# Tuning the minimum direct gap of MgO (rock salt) by thickness of a film with (110) faces

The task is to find the thickness of a film with (110) faces for which the minimum direct gap of MgO (rock salt) equals 2.24 eV, allowing 0.01 eV. Runs are done with revPBE in FLEUR MaX-R8.1. Before these runs the structures were relaxed with a different method, PBEsol. We are restricted to 4.5, 8.9, 13.4 and 17.9 Å. Any other setting cannot be run.

Began at 8.9 Å and got 2.17 eV. Since the value is too low and one run cannot show the trend, a run at 13.4 Å follows. It gives 2.24 eV. This meets the target. Setting 13.4 Å, result 2.24 eV, after two runs.